Which of 10 crystals that contain sulfur has a density of 6.83 g/cm³, within 0.08 g/cm³? To answer this, the candidates are calculated one at a time with PET-OMAD-S in UPET.

The table below lists the mean atomic mass of each candidate. These values are already known.

\begin{tabular}{lrr}
\hline
candidate & structure & mean atomic mass (u) \\
\hline
ScNbS3 & R-3 & 46.81 \\
PdSeS & P2\_1/c & 72.48 \\
SnSeS & C2 & 76.58 \\
LiTa2AgS6 & Cmmm & 66.91 \\
Zn3Hg2SeS4 & Imm2 & 80.45 \\
Ag5SbS4 & Cmc2\_1 & 78.94 \\
Cd2HgS3 & P3m1 & 86.93 \\
Zn2Hg2Te3S & Pm & 118.35 \\
Zn4TeSeS2 & I-42m & 66.53 \\
Sc2SeS & P4/mmm & 50.24 \\
\hline
\end{tabular}

Among crystals that contain sulfur, the mean atomic mass and the density mostly rise together. So a higher mean atomic mass points to a higher density. This guides the next choice.

The first calculation is for Zn3Hg2SeS4. Its density is 6.05 g/cm³. This falls short of the target. The next crystal, Cd2HgS3, has a higher mean atomic mass of 86.93 u. Its result is 5.79 g/cm³. The result for Cd2HgS3 goes the wrong way. The mean atomic mass is therefore not the only factor. The search continues. To bring the result up, we choose Zn2Hg2Te3S, whose mean atomic mass of 118.35 u is higher. Its result is 6.82 g/cm³. This is the crystal that was looked for. The search ends here.